Searching crystals of three elements for a wanted longitudinal speed of sound

Using PET-OMat-S in UPET, we calculate the longitudinal speed of sound of 8 crystals of three elements, one at a time, until we find one at 6.46 km/s within 0.10 km/s. The table below gives the mean nearest-neighbour distance for each candidate, taken from earlier calculations.

\begin{tabular}{lr}
\hline
candidate & mean nearest-neighbour distance (Å) \\
\hline
Co3Ni3Pd4 (Cm) & 2.51 \\
TiFe6Si6 (P6/mmm) & 2.40 \\
TaAgO3 (cubic perovskite) & 2.16 \\
SrMgO2 (Pnma) & 2.18 \\
WMoN2 (P-3m1) & 2.19 \\
NbVTe5 (Amm2) & 2.68 \\
CsMnF3 (cubic perovskite) & 2.38 \\
ZrNbSi2 (Pmmm) & 2.67 \\
\hline
\end{tabular}

Among crystals of three elements, a larger mean nearest-neighbour distance usually goes with a lower longitudinal speed of sound, according to earlier results. This helps us decide which candidate to try next. We begin with CsMnF3, which gives 4.48 km/s. Too low. The next candidate should have a smaller mean nearest-neighbour distance, so we pick SrMgO2, with 2.18 Å, and get 6.49 km/s. That makes this crystal the one we wanted, and the search is done.